The aim is to find the strain along a shortest lattice vector under uniaxial stress at which the film height of GeSb2Te3S (single layer) reaches 10.467 Å, within 0.007 Å. This is determined with PBEsol calculations in GPAW. Runs are available at -1.6, -0.8, 0, +0.8 and +1.6 % and at no intermediate or further settings.

The run at -1.6 % is the first and gives 10.504 Å. The first run used a setting at one end of the available range, and the result was too high. Only settings on one side are therefore left, and 0 % was run next. It gave 10.434 Å.

A linear estimate based on the last two runs gives -0.75 %. This is rounded to the nearest available setting, -0.8 %, which gives 10.470 Å. This is sufficiently close to the target of 10.467 Å, so the search ends after three runs.